To locate the number of layers giving a band gap of 2.898 eV (within 0.060 eV) for GaS (P6_3/mmc), a series of GLLB-SC calculations was run in GPAW. The geometries used here were taken from earlier relaxations with PBE+D3(BJ). The grid of settings comprised 1, 2, 3 and 4 layers only.

Starting at 2 layers, we obtained 3.330 eV. Since the value was above the target and one run gave no indication of direction, a second calculation was performed at 1 layer, yielding 4.007 eV.

As the last step had increased the distance to the target, the next run was made at 3 layers instead, with the result 3.019 eV. The last step had moved in the right direction but not far enough, so the next run was made further on, at 4 layers. It gave 2.860 eV. The value was within the tolerance, and the search was complete after four runs.